Among 10 point defects in crystals that contain arsenic, a crystal with a change in volume per atom of 1.710 % within 0.100 % is sought. The change in volume per atom is calculated for one candidate at a time, with r2SCAN in the unnamed code.

Values of distance to the site's neighbours from earlier calculations are available for all candidates. They are given below.

| candidate | crystal structure | defect | mean distance to neighbours (Å) |
|---|---|---|---|
| GaIn2AsP2 | Cm | Cd-doped, cell of 36 atoms | 2.5671 |
| Ga6Sb3As2P | Cm | Te-doped, cell of 24 atoms | 2.7330 |
| Ga2In2AsN3 | R3m | Zn-doped, cell of 32 atoms | 2.0835 |
| AlAs | zinc blende | Ni-doped, cell of 32 atoms | 2.3744 |
| Cd3As2 | P4_2/nmc | Te-doped, cell of 40 atoms | 3.0497 |
| Cu3AsS4 | I-42m | Ge-doped, cell of 32 atoms | 2.2486 |
| Al3AsN2 | I-4m2 | 11.1% Se, −0.75% biaxial strain in the (001) plane | 2.3950 |
| GaAlAs2 | P3m1 | Cd-doped, cell of 48 atoms | 2.5855 |
| GaAs | zinc blende | Na-doped, cell of 32 atoms | 2.6830 |
| Ga2AsP | Cm | Ge-doped, +2% biaxial strain in the (010) plane, cell of 32 atoms | 2.4812 |

The choice is guided by earlier results for point defects in crystals that contain arsenic, in which a larger distance to the site's neighbours mostly came with a larger change in volume per atom. A value of 1.962 % is calculated for the first candidate, Na-doped GaAs. A smaller distance to the site's neighbours is sought because the last value is too high. The candidate Cd-doped GaIn2AsP2 (2.5671 Å) is taken and gives -0.202 %. As the last value lies below the target, Cd-doped GaAlAs2, with a larger distance to the site's neighbours of 2.5855 Å, follows. It yields 0.816 %. The search is closed without a match. A distance to the site's neighbours between 2.5855 Å and 2.6830 Å is called for by the results and the search rule, but none of the untried candidates lies in that interval. The nearest value was found for Na-doped GaAs (1.962 %).